# Identification of a crystal with a given ionisation energy from among films that contain nitrogen

Among 8 films that contain nitrogen, one is sought whose ionisation energy equals 2.3 eV within 0.1 eV. The candidates are calculated one after the other with AM05 in SIESTA. The structures entering these calculations were taken from an earlier relaxation with PBE. For each candidate, the band gap has already been calculated. The values are as follows.

\begin{tabular}{lrrr}
\hline
candidate & crystal structure & film & band gap (eV) \\
\hline
GaAl3N4(010) & Cm & 7.9 Å & 2.46 \\
Y3Sc2InN6(010) & – & 7 Å, Y at the surface & 0.67 \\
Al2GaInN4(11-20) & P3m1 & 4.9 Å & 1.04 \\
Ba3BiN(10-10) & P6\_3/mmc & 20.2 Å & 0.59 \\
In5AsN4(100) & Imm2 & 3.7 Å & 1.37 \\
Sc2AlIn2N5(010) & Imm2 & 9.1 Å & 1.28 \\
La2YSc2InN6(010) & – & 7 Å, La at the surface & 0.32 \\
AlGaIn2N4(010) & Cm & 5.0 Å & 0.64 \\
\hline
\end{tabular}

Earlier results for films that contain nitrogen show that those with a larger band gap mostly have a higher ionisation energy. This guides the choice of candidates.

The search begins with AlGaIn2N4(010). Its ionisation energy is calculated to be 5.1 eV. The value is too high. Taking La2YSc2InN6(010) next, whose band gap is 0.32 eV and thus smaller, gives 1.6 eV. The last two results suggest, by a linear estimate, a band gap of about 0.38 eV. Ba3BiN(10-10) is closest among those left, at 0.59 eV. It yields 2.3 eV. This crystal therefore satisfies the condition, and the search ends after three runs.